I am searching 10 crystals of the CdI2 type that contain tellurium for a density of states near the Fermi level of 0.27 states/eV per atom, within 0.01 states/eV per atom, calculating one candidate at a time with rev-vdW-DF2 in VASP 6.6.1.

From earlier calculations I already have the volume per atom of each candidate:

```
candidate  volume per atom (Å³)
NiTe2                    22.646
ZrTe2                    29.738
VTe2                     24.739
ReTe2                    25.309
PtTe2                    25.090
MoTe2                    25.460
HfTe2                    29.772
RhTe2                    24.148
MnTe2                    25.096
TiTe2                    26.486
```

Earlier results for crystals of the CdI2 type that contain tellurium show that those with a larger volume per atom mostly have a lower density of states near the Fermi level. I use this to choose the next candidate.

Candidate 1 is VTe2. Result: 0.74 states/eV per atom.

That is too high, so next is a crystal with a larger volume per atom: HfTe2, at 29.772 Å³. It gives 0.28 states/eV per atom.

Good enough: this crystal meets the target, and it took two runs.